For Al3AsPN (P3m1), I searched for the biaxial strain in the (0001) plane that sets its density to 3.187 g/cm³, within 0.005 g/cm³, using PBE in GPAW. The settings available to me were limited to -2.4, -1.6, -0.8 and 0 %.

I began with 0 %, which gives 3.083 g/cm³. So far the value was too low. It is well established that stretching a crystal usually lowers its density, so the next setting to try was -0.8 %, and it gave 3.118 g/cm³. A straight line through the last two runs reaches the target at about -2.38 %. The nearest setting available is -2.4 %, and it gives 3.190 g/cm³. This is within the tolerance, so the search is over.